At which share of Y replaced by Zr does the volume per atom of YB2 (P6/mmm) come to 10.137 Å³, within 0.090 Å³? We answer this with PET-OMAD-S runs in UPET. We can run the calculations only at 0, 25, 50, 75 and 100 %.

First run at 25 %: 11.334 Å³. That is too high, and one run does not show which way to go. A second run at 0 % gives 11.829 Å³. Drawing a straight line through the last two points puts the target near 85 %. At 75 %, the nearest option, we obtain 10.469 Å³. A straight line through the last two runs reaches the target at about 93 %. The nearest available setting is 100 %, and it gives 10.077 Å³. The result falls within the tolerance, and the search ends.